Search over biaxial strain in the (010) plane for a chosen volume per atom of WSnO5 (Amm2)

This search determined the biaxial strain in the (010) plane at which the volume per atom of WSnO5 (Amm2) equalled 14.50 Å³ within 0.04 Å³, using PBEsol in SIESTA. Only the settings -2, -1, 0, +1 and +2 % were open to calculation.

At 0 %, the starting point, the result was 14.29 Å³. The result up to this point was too low. Because stretching a crystal usually gives it more volume, the setting was changed to +1 %. This gave 14.50 Å³. The result lay within the tolerance around the target of 14.50 Å³, so no further run was made.